The task is to find the pressure at which the lattice parameter a of SiO2 (rutile) reaches 4.0875 Å, within 0.0020 Å. Calculations with non-SCC DFTB in DFTB+ answer this. Calculations are available only at 0, 2.5, 5 and 7.5 GPa.

Run 1 is at 0 GPa and gives 4.1072 Å. A result that is too high calls for a change of setting. The change is chosen because pressure usually shortens the lattice parameters. 5 GPa is taken next. It yields 4.0867 Å. The target of 4.0875 Å is reached within the tolerance. The search ends after two runs. By interpolation, the setting for exactly 4.0875 Å is about 4.80 GPa.